Which of 12 crystals that contain magnesium has a Young's modulus of 79 GPa, within 6 GPa? We answer this by calculating the Young's modulus of one candidate after another with SevenNet-0 in SevenNet. Earlier calculations provide the formation energy of each candidate, listed as follows.

```
candidate            formation energy (eV/atom)
MgAg2GeSe2S2 (Fmm2)                       −0.49
Mg5SnO6 (C2/m)                            −2.28
Mg3CdO4 (P2/m)                            −2.24
Mg6Zn3CdO10 (Pm)                          −2.12
Mg4Se3S (P-43m)                           −1.29
Mg2ZnCd2O5 (Cm)                           −1.75
MgCoNi2C (P4/mmm)                         −0.13
Mg2Zn3Cd3O8 (P3m1)                        −1.57
MgZrNi2Sb2 (R3m)                          −0.59
SrYbMg4Bi4 (C2/m)                         −0.55
MgZn5Te6 (R3)                             −0.56
Ba2Ca2LiMg3Zn4 (Pm)                       −0.15
```

For crystals that contain magnesium, earlier results indicate that the Young's modulus is mostly lower where the formation energy is higher. This trend guides the search.

We start with Mg5SnO6, which gives 118 GPa. Being above the target, the result calls for a higher formation energy. The next candidate, Mg2ZnCd2O5 at −1.75 eV/atom, gives 89 GPa. A straight line through the two most recent results meets the target at a formation energy near −1.57 eV/atom. The nearest remaining candidate, Mg2Zn3Cd3O8 with −1.57 eV/atom, gives 78 GPa. It is the crystal that was looked for, and the search ends here.